### Which of the crystals of space group P-3m1 that contain nitrogen reaches the wanted basal-plane phonon-limited electron mobility at 300 K

The question here is which of 12 crystals of space group P-3m1 that contain nitrogen has a basal-plane phonon-limited electron mobility at 300 K of 601.57 cm²/(V s), within 30.00 cm²/(V s). The basal-plane phonon-limited electron mobility at 300 K is calculated for one candidate at a time with PBEsol in Quantum ESPRESSO. Mobilities combine HSE06 bands (VASP) with GGA electron–phonon couplings (Quantum ESPRESSO).

Earlier calculations already provide the effective electron mass for every candidate, and these values are collected in the following table.

```
candidate  electron mass (mₑ)
Sc2InN3                 0.515
Y2InN3                  0.416
Li2ZrN2                 0.706
Sc2AlN3                 0.294
ScIn2N3                 0.162
Sc2GaN3                 0.383
SrMg2N2                 0.196
Zr2SN2                  0.422
Al2GaN3                 0.355
CaMg2N2                 0.218
Al2InN3                 0.357
AlIn2N3                 0.138
```

The choice is guided by earlier results for crystals of space group P-3m1 that contain nitrogen, where the basal-plane phonon-limited electron mobility at 300 K is mostly lower when the effective electron mass is larger.

1. The search starts with AlIn2N3, and the calculation gives 1270.74 cm²/(V s).
2. Since the result lies above the target, a crystal with a larger effective electron mass is taken next: Zr2SN2, at 0.422 mₑ, which gives 245.85 cm²/(V s).
3. A straight line through the last two results puts the target at an effective electron mass of about 0.323 mₑ. Of the remaining candidates, Sc2AlN3 comes closest with 0.294 mₑ, and it gives 585.43 cm²/(V s).

This crystal is therefore the one the search was looking for, and the search ends after three runs.